The task is set for Cu2AgPt (P2/m). At which biaxial strain in the (001) plane does its Fermi velocity come to 7.325 ×10⁵ m/s, within 0.020 ×10⁵ m/s? Calculations with PBE in FLEUR MaX-R8.1 are used to answer this. Relaxation of the structures was done beforehand, with PBEsol. Only the settings -1, 0, +1 and +2 % are available for runs.

A first run at +1 % gives 7.468 ×10⁵ m/s. The value is too high. Which way to go cannot be told from one run. A second run at +2 % gives 7.597 ×10⁵ m/s. By a linear estimate, about -0.1 % is needed. This is rounded to 0 %. There, 7.318 ×10⁵ m/s is obtained. This is within the tolerance, and the search ends.

The runs are collected in the table below. They are given in the order in which they were carried out.

| strain (%) | mean Fermi velocity (×10⁵ m/s) |
|---|---|
| 1 | 7.468 |
| 2 | 7.597 |
| 0 | 7.318 |